We search 14 crystals of space group P-6m2 for one with a mean nearest-neighbour distance of 2.028 Å. A deviation of up to 0.030 Å is accepted. Each candidate is calculated in turn with MACE-MPA-0 in MACE 0.3.16.

We know the mean atomic mass of each candidate in advance. The table shows these values.

```
candidate,mean atomic mass (u)
Ni3CuBi2,110
ScAlN2,25
Nb2MoCN2,54
ZnSnN2,53
Al2Ga2Ni7,55
GaInBi2O6,70
Ti2Pb2P3Cl3,71
AlGaMo4C2,63
Cu3Pd3Sn2,93
Ga2CdSnO6,47
MgInAu2Sn,130
GaInBi2Se6,108
CaMg4Zr,38
NiAgIr6,165
```

For crystals of space group P-6m2, earlier results link mean atomic mass and mean nearest-neighbour distance. When the mean atomic mass is higher, the mean nearest-neighbour distance is mostly larger as well. This guides the search. CaMg4Zr is the first candidate. It gives a mean nearest-neighbour distance of 3.010 Å. This is above the target. A lower mean atomic mass should help. ScAlN2 has a mean atomic mass of 25 u, and its result is 2.023 Å. This crystal meets the target within the tolerance. No further candidates are needed.